Take GaInSbP (R3m). Which biaxial strain in the (0001) plane gives it a mean nearest-neighbour distance of 2.5041 Å, to within 0.0006 Å? We'll find out by running r2SCAN+D3(BJ)-ATM in the unnamed plane-wave code. The choices are -1.5, -1, -0.5 and 0 %. Those are the only settings we can run.

First run: 0 %. Result: 2.5166 Å.
So far the value is too high. We know that stretching a crystal usually moves its atoms apart. So the next setting is -0.5 %. It gives 2.5124 Å.
The straight line through the last two results reaches the target near -1.49 %. So next is -1.5 %, the closest we have. That gives 2.5043 Å.
That is close enough to 2.5041 Å. The search is done after three runs.